### ZrNCl (R-3m): pressure needed for a given basal-plane lattice thermal conductivity at 300 K

The pressure is sought at which the basal-plane lattice thermal conductivity at 300 K of ZrNCl (R-3m) comes to 20.7 W/(m K), to within 0.1 W/(m K). Runs use PBE+D3(BJ) with VASP 6.6.1. The answer is limited to the computed settings, which are 0, 1.5, 3, 4.5 and 6 GPa.

The first run, at 0 GPa, gives 17.8 W/(m K). Because the first run, at the end of the range, gave too low a value, all remaining candidates lie on one side. The next is 3 GPa, with a result of 19.5 W/(m K). The last two results, joined by a straight line, point to about 5.1 GPa. At 4.5 GPa, the nearest setting, the result is 20.0 W/(m K). A straight line through the last two runs reaches the target at about 6.6 GPa. The nearest available setting, 6 GPa, gives 20.6 W/(m K). This value is close enough to 20.7 W/(m K), so no further runs are needed. Total: four runs.